This entry seeks, among 12 crystals of space group Cm that contain tin, one with a mean nearest-neighbour distance of 2.553 Å, within 0.020 Å. The mean nearest-neighbour distance is calculated for one candidate at a time with GFN1-xTB in tblite 0.8.0. Below, the candidates appear with their mean atomic mass, which is known in advance.

| candidate | mean atomic mass (u) |
|---|---|
| Ge9Sn2C | 75 |
| Si5Sn7 | 81 |
| Si4Ge3Sn3 | 69 |
| Ge5SnC6 | 46 |
| Si4Ge5Sn | 59 |
| Si3GeSn6 | 87 |
| Si3Ge2SnC2 | 47 |
| SiGe2Sn | 73 |
| Si5Sn2Pb | 73 |
| Si4Ge3Sn | 56 |
| Si7GeSn4 | 62 |
| SiSn | 73 |

Earlier results for crystals of space group Cm that contain tin show that those with a higher mean atomic mass mostly have a larger mean nearest-neighbour distance. This guides the choice among the candidates.

SiGe2Sn comes first. Its mean nearest-neighbour distance is 2.473 Å.

With the result too low, Si5Sn7 is chosen for its higher mean atomic mass of 81 u. It returns 2.527 Å.

Joining the two latest results by a straight line points to a mean atomic mass of roughly 85 u. Si3GeSn6, with 87 u, is nearest among those left and yields 2.561 Å.

This crystal matches the target of 2.553 Å and is the one that was looked for. The search ends after three runs.